Selecting from crystals of two elements by density

Among 13 crystals of two elements, we look for one with a density of 3.85 g/cm³, within 0.40 g/cm³. Each candidate is calculated in turn, using TM in VASP. As a guide, the following table lists the mean atomic mass of each candidate, which is known beforehand.

```
candidate,structure,mean atomic mass (u)
ZnTe,NiAs type,96
Ag12W,Im-3,114
ZnSe,rock salt,72
MgTe,wurtzite,76
TaCo2,cubic Laves,100
AuSn4,I4_1/a,134
W2Si,P-31m,132
InSb,R-3m,118
Al2O3,R-3c,20
PtSb,NiAs type,158
CuRh2,I4/mmm,90
SnO2,fluorite,50
TiAu,P4/nmm,122
```

The choice is guided by what earlier results show for crystals of two elements, namely that a higher mean atomic mass mostly comes with a higher density.

The search begins with CuRh2, which gives 11.40 g/cm³. The result lies above the target. We therefore move to Al2O3, with a lower mean atomic mass of 20 u, and obtain 3.97 g/cm³. That matches 3.85 g/cm³ within the tolerance, so this crystal is the one sought, found after two runs.